This section follows a search through 9 crystals that contain ruthenium for a density of 11.857 g/cm³, with a tolerance of 0.200 g/cm³, where each candidate was calculated in turn with PBE in the unnamed plane-wave code. The following table gives the known mean atomic mass of each candidate.

| candidate | mean atomic mass (u) |
|---|---|
| RuMoB4 (F-43m) | 40.0 |
| IrRu3Ge (P6/mmm) | 113.6 |
| AlRu (CsCl type) | 64.0 |
| In4Ru (Im-3m) | 112.1 |
| AlRu4 (P-3m1) | 86.3 |
| In2RuW2 (I4/mmm) | 139.7 |
| Ru3Mo2 (P-6m2) | 99.0 |
| Ru3B2 (P-3m1) | 65.0 |
| Ru2Sn (P6/mmm) | 106.9 |

For crystals that contain ruthenium, previous results indicate that the density is mostly higher when the mean atomic mass is higher, and the search made use of this. IrRu3Ge is taken first, and its density comes to 9.399 g/cm³. Since the result lies below the target, the next candidate has a higher mean atomic mass. It is In2RuW2, at 139.7 u, and it gives 11.724 g/cm³. That matches 11.857 g/cm³ within the tolerance, so this crystal is the one being looked for.